Point defects in crystals that contain selenium with a given defect formation energy

The defect formation energy of 10 point defects in crystals that contain selenium is calculated one by one with PET-OMAD-S in UPET 0.3.1 until one comes to 1.757 eV within 0.100 eV. Known maximum shift of a host atom of the candidates, from earlier calculations:

| candidate | crystal structure | defect | max. shift of a host atom (Å) |
|---|---|---|---|
| ZnCd3Se4 | P-43m | Zn interstitial, cell of 33 atoms | 0.2 |
| Zn7HgSe2S6 | Cm | Zn-on-S antisite (site 5 of 6), cell of 32 atoms | 0.3 |
| Li2Cu2TeSe | P4mm | Te vacancy, cell of 23 atoms | 0.3 |
| GeSb2Te2Se2 | – | Te vacancy (3-fold site), sheet, cell of 27 atoms | 0.2 |
| SnPb2SeS2 | P3m1 | Pb interstitial, cell of 25 atoms | 1.2 |
| MgAlGaSe4 | I-4 | Mg interstitial, cell of 36 atoms | 0.3 |
| Ga2Cu2Se3S | C2 | S vacancy, cell of 31 atoms | 0.7 |
| ZrHf2SeS5 | – | Hf-on-Zr antisite, sheet, cell of 36 atoms | 0.0 |
| Pt2TeSe3 | – | Pt-on-Te antisite, sheet, cell of 24 atoms | 0.3 |
| Cd8Te3Se5 | Cm | Se vacancy (site 3 of 5), cell of 31 atoms | 0.9 |

Among point defects in crystals that contain selenium, a larger maximum shift of a host atom has mostly gone with a higher defect formation energy in earlier results. The choice of the next candidate relies on this, within point defects in crystals that contain selenium only.

The Zn-on-S antisite in Zn7HgSe2S6 comes first and gives 4.349 eV.

The result exceeds the target. Next is the Hf-on-Zr antisite in ZrHf2SeS5, whose maximum shift of a host atom is smaller at 0.0 Å, and it gives -0.036 eV.

The next candidate, the Zn interstitial in ZnCd3Se4, has a larger maximum shift of a host atom of 0.2 Å and gives 1.799 eV.

The value lies within the tolerance, so this crystal is the answer to the search.